Target density of states near the Fermi level in films that contain silicon: candidate search

The question is which of 11 films that contain silicon reaches a density of states near the Fermi level of 0.53 states/eV per atom within 0.02 states/eV per atom. Calculations with LDA in CP2K 2026.2 address one candidate at a time.

Previously calculated mean nearest-neighbour distances of the candidates are as follows.

| candidate | crystal structure | film | mean nearest-neighbour distance (Å) |
|---|---|---|---|
| NiSi2(111) | fluorite | 9.4 Å | 2.28 |
| SiSn2(110) | – | 12 Å, Si at the surface | 2.79 |
| TiNiSi2(100) | Pmmn | 7.7 Å | 2.30 |
| SiGePbC(11-20) | P3m1 | 5.7 Å | 2.04 |
| La2GaCo2Si(100) | – | 8 Å, Ga at the surface | 2.44 |
| VSi2(0001) | P6_222 | 10.5 Å | 2.45 |
| AlNi3Si2(001) | – | 8 Å, Al at the surface | 2.24 |
| Si2Sn(110) | I4_1/amd | 8.7 Å | 2.46 |
| Ni2SiGe(010) | P2_1/m | 5.0 Å | 2.24 |
| Ti5Al2Si3(010) | – | 9 Å, Al at the surface | 2.46 |
| CoNiSi4(100) | Pmmn | 5.7 Å | 2.27 |

For films that contain silicon, earlier results indicate that mean nearest-neighbour distances and densities of states near the Fermi level mostly rise together. Candidates are chosen accordingly. The search begins with CoNiSi4(100), which gives 0.49 states/eV per atom. The value is too low. TiNiSi2(100), with a larger mean nearest-neighbour distance of 2.30 Å, comes next and gives 0.53 states/eV per atom. This crystal satisfies the search for 0.53 states/eV per atom. Total: two runs.